We look for the pressure that gives Sc2AlIn3N6 (Pmm2) a density of 6.644 g/cm³, within 0.010 g/cm³. Each run is a PET-MAD-S 1.6 calculation in UPET. Pick the setting from this list: 0, 2, 4 and 8 GPa. Other values cannot be run.

First we calculate at 0 GPa. This gives 6.580 g/cm³.

The current value is too low. Because pressure raises the density, the next setting is 2 GPa. This run gives 6.644 g/cm³.

We are close enough to 6.644 g/cm³ now, so we stop. In total we made two runs.